Search among films that contain tantalum for a chosen ionisation energy

This section describes a search among 15 films that contain tantalum for an ionisation energy of 6.20 eV, within a tolerance of 0.10 eV. Each candidate was calculated in turn with PBE as implemented in SIESTA 5.4.2. The geometries entering these calculations come from a prior relaxation with PBEsol.

Below, the candidates are listed together with their band gap from earlier calculations.

```
candidate       crystal structure    film  band gap (eV)
LuTaO4(010)                  P2/c   5.4 Å            4.6
YTaO4(010)                   P2/c  16.3 Å            4.1
ScTaO4(001)                  C2/m   6.5 Å            3.9
Ta2O5(010)                   Pmmn  13.0 Å            0.9
MgTaNbO6(100)             P-42_1m   9.5 Å            2.8
LiTaO3(11-20)                 R3c  10.3 Å            3.4
TaNbO5(100)                Pmn2_1   7.7 Å            2.4
LaTaO4(010)                Cmc2_1   7.3 Å            3.2
MgTa2O6(001)             P4_2/mnm  18.4 Å            2.7
TaCrO4(010)                  Cmmm   6.6 Å            0.6
TaNO(001)                    C2/m  19.2 Å            1.7
Ba2LaTaO6(010)               C2/m  12.1 Å            2.8
TaAlO4(010)                  Pbcn  16.9 Å            3.2
TaSiC2(11-20)                 R3m   6.4 Å            0.2
Li2TaNbO6(010)               Amm2   6.6 Å            3.9
```

In earlier results for films that contain tantalum, the band gap and the ionisation energy mostly rise together, so that a larger band gap goes with a higher ionisation energy. We use this to pick candidates.

The search begins with LuTaO4(010). Its ionisation energy is 7.56 eV. This is above the target, so we turned to LaTaO4(010), whose band gap of 3.2 eV is smaller. Its result is 6.25 eV. With this result, the crystal is identified after two runs.